At which biaxial strain in the (10-10) plane does the maximum zone-centre phonon frequency without LO shift of SiC (P6_3mc) come to 951 cm⁻¹? The tolerance is 2 cm⁻¹. Runs are done with r2SCAN in VASP. The choice is limited to -1, -0.5, 0, +0.5 and +1 %. Runs at other settings are not possible.

At 0 %, the first calculation gives 928 cm⁻¹. This is too low. One run does not show which way to go, so a second run is made at −1 %. It gives 950 cm⁻¹. This is close enough. The search is complete after two runs.